The question is at which share of Sr replaced by Ca the density of SrO (rock salt) reaches 4.26 g/cm³, within 0.08 g/cm³. I answered it with WC calculations in SIESTA. Keep in mind that I can only compute at 0, 25, 50, 75 and 100 %.

First I tried 25 %. That gives 4.71 g/cm³. This is above the target, but one run isn't enough to know where to go, so the second run was at 50 %, giving 4.31 g/cm³. That meets the target within the tolerance, after two runs.